# Screening crystals that contain zinc by their band gap

Here 13 crystals that contain zinc are checked one at a time for a band gap of 1.281 eV, to within 0.080 eV, using LDA in CP2K. Relaxation of the structures was done separately, with r2SCAN.

The candidates and their known mean atomic mass are as follows.

\begin{tabular}{lrr}
\hline
candidate & structure & mean atomic mass (u) \\
\hline
Mg2Zn5O7 & R3m & 35 \\
Mg2ZnGe3S6 & P2/m & 44 \\
MgZn7Se2S6 & P3m1 & 52 \\
ZnSb & Pbca & 94 \\
ZrZn4SiGeSnN8 & P1 & 43 \\
MgZn8CdSe10 & P3m1 & 72 \\
Zn7CdO8 & P3m1 & 44 \\
ZnAlInO4 & Imma & 39 \\
ZnSiP2 & I-42d & 39 \\
MnZnS2 & P3m1 & 46 \\
ZnGeO3 & R-3 & 37 \\
Zn6Te5Se & Cmmm & 92 \\
CaZn2Sb2 & P-3m1 & 83 \\
\hline
\end{tabular}

Earlier results for crystals that contain zinc show that those with a higher mean atomic mass mostly have a smaller band gap. We use this to choose the next candidate.

1. Candidate one is ZrZn4SiGeSnN8, which gives 1.919 eV.
2. Since the result is too high, we turn to MgZn7Se2S6, which has a higher mean atomic mass (52 u). It gives 1.336 eV.

This is the one. No further candidates are needed.